For ScCu (CsCl type), we search for the thickness of a film with (110) faces that brings the density of states near the Fermi level to 0.99 states/eV per atom, allowing a deviation of 0.01 states/eV per atom. All runs use PBE in VASP. Only the following settings are available for runs: 4.6, 9.2, 13.8 and 18.5 Å.

The first run, at 4.6 Å, gives 1.06 states/eV per atom.

The result at the extreme setting exceeds the target, which leaves settings on a single side. Of these, 9.2 Å is the next to run, and it returns 0.99 states/eV per atom.

This result is close enough to the target of 0.99 states/eV per atom, and we stop here after two runs.